## Looking through crystals of three elements for the right density

Here is the search for a density of 8.3 g/cm³, within 0.2 g/cm³, among 11 crystals of three elements. Each candidate was calculated in turn with MACE-MPA-0 in MACE.

Below is the mean atomic mass of each candidate, which was known beforehand.

\begin{tabular}{lrr}
\hline
candidate & structure & mean atomic mass (u) \\
\hline
In4NiAg & I422 & 104.31 \\
Si20Sn3C & P3m1 & 38.74 \\
HfNbO4 & P-4m2 & 55.90 \\
SrPd4O8 & R-3m & 49.33 \\
NbGaO4 & P-4m2 & 37.77 \\
Na2BrCl & P4/mmm & 40.33 \\
CoNi3Pd2 & Amm2 & 74.64 \\
Au2GeP2 & Cmcm & 105.70 \\
MoTe3O12 & Pmmm & 41.92 \\
GeSnO4 & I4\_1/a & 42.56 \\
MgCd2Se3 & I-4m2 & 81.01 \\
\hline
\end{tabular}

Earlier results for crystals of three elements show that those with a higher mean atomic mass mostly have a higher density as well, so I used that to guide the choice. I started with SrPd4O8, which gave 5.2 g/cm³. Since the result was too low, I moved to a crystal with a higher mean atomic mass, MgCd2Se3 (81.01 u), and got 4.6 g/cm³. The result for MgCd2Se3 moved away from the target, against the rule of thumb, so the mean atomic mass is clearly not all that counts. With the result too low, Au2GeP2 came next because of its higher mean atomic mass (105.70 u). It gave 8.7 g/cm³. A straight line through the last two results puts the target at a mean atomic mass of about 103.29 u. Of the candidates left, In4NiAg comes nearest (104.31 u), and it gave 8.3 g/cm³. Since this is within the tolerance, this crystal is the answer, found after four runs.